The lattice parameter a of HfTiSiGe (Pmm2) depends on the pressure. The setting at which it reaches 3.81 Å, within 0.01 Å, is located here by calculations with PBE in VASP 6.6.1. Calculations can be performed only at the following settings: 0, 2, 4, 6 and 8 GPa.

The initial run is made at 4 GPa. It gives 3.78 Å. The value obtained so far is too low. Since pressure usually shortens the lattice parameters, the next run is made at 0 GPa, which gives 3.81 Å. The deviation from the target is within the tolerance, and the search ends here.